Here we have 15 crystals that contain cobalt, and we look for one with a formation energy of -0.14 eV/atom, within 0.02 eV/atom. The formation energy is calculated for one candidate at a time with PBE in CP2K. Earlier calculations give us the volume per atom of every candidate, listed here:

| candidate | structure | volume per atom (Å³) |
|---|---|---|
| TiTaCoRu | P4mm | 14.701 |
| CoRuSi2Ge2 | R-3m | 15.125 |
| HfGa2Co2 | I4/mmm | 14.796 |
| Co3Ru2Si10 | R-3m | 13.745 |
| Al2CoNi | Cmmm | 11.879 |
| CoPdSO | R3m | 13.306 |
| CoNi2RuSi8 | Cm | 13.670 |
| CoNi2Ge6 | I4/mmm | 15.919 |
| TiCoPtRu | Pmmm | 13.676 |
| TiCoNiSi6 | P3m1 | 14.255 |
| CoSi | zinc blende | 16.482 |
| VCoGe | P6_3/mmc | 12.631 |
| CoIrSi2 | P4/mmm | 12.060 |
| CoPdSeO | R3m | 14.644 |
| Co2NiRuSi8 | R3m | 13.526 |

For crystals that contain cobalt, a larger volume per atom mostly goes with a higher formation energy, as earlier results show. That helps us decide which candidate to try.

The first candidate is TiCoNiSi6, which gives -0.34 eV/atom.

Too low. So we look for a larger volume per atom and choose CoRuSi2Ge2, at 15.125 Å³. Its result is -0.13 eV/atom.

This is the one we were after, with the target of -0.14 eV/atom met, and the search ends after two runs.